This entry records a search for the biaxial strain in the (100) plane at which ZrHfGe2O8 (I-4) attains a density of 6.926 g/cm³ to within 0.010 g/cm³, using MACE-MPA-0 in MACE. Calculations for this entry are available only at 0, +1, +2 and +3 %.

At 0 %, the starting point, the calculation yields 7.012 g/cm³. Given that stretching a crystal usually lowers its density, a result that is too high calls for a move toward +1 %. The run there gives 6.926 g/cm³. This result lies within the tolerance, and the search ends.